### Crystals of four elements screened for a target effective hole mass

This entry records the search for a crystal, among 10 crystals of four elements, with an effective hole mass of 0.65 mₑ, within 0.10 mₑ. The effective hole mass is calculated with vdW-DF-cx in VASP, one candidate at a time. The structural parameters on which these values rest were obtained in an earlier relaxation with PBEsol.

Previous calculations give the following values of the band gap for the candidates.

| candidate | band gap (eV) |
|---|---|
| CsGeI2Br (Pmm2) | 0.58 |
| Ba2SiGeO6 (P2_1) | 4.09 |
| ZrHf2SiO8 (I-4m2) | 4.26 |
| HfTiPb2O6 (P4/mmm) | 2.30 |
| Si8GeSnC10 (Pm) | 0.99 |
| Ba4Si3GeO12 (P1) | 4.29 |
| Na2CdSnS4 (I-42m) | 1.97 |
| CsGeI2F (Pm) | 0.94 |
| CsGeI2Cl (Pmm2) | 0.72 |
| Ba4SiGe3O12 (P1) | 3.80 |

In earlier results for crystals of four elements, those with a larger band gap have, for the most part, a larger effective hole mass. The selection of candidates takes this into account.

For the first candidate, CsGeI2F, the calculation yields 0.24 mₑ.

With the value too low, Si8GeSnC10 is chosen next for its larger band gap of 0.99 eV. The calculation returns 0.62 mₑ.

With this result inside the tolerance, the crystal sought has been found after two runs.